Aim of this series: the biaxial strain in the (001) plane giving Ta2O5 (Pmm2) a volume per atom of 12.28 Å³ within 0.02 Å³, found from runs with PBE in VASP. The runs were limited to -3, -2, -1 and 0 %. No other settings were possible.

A first calculation at 0 % gave 12.76 Å³. Since the value was too high and stretching a crystal usually gives it more volume, the setting was moved to -1 %. That run gave 12.59 Å³. The last two results, joined by a straight line, put the target near -2.8 %. The next run was at -3 %, the closest available, and gave 12.28 Å³. The search ended here, since the result was inside the tolerance. Total: three runs.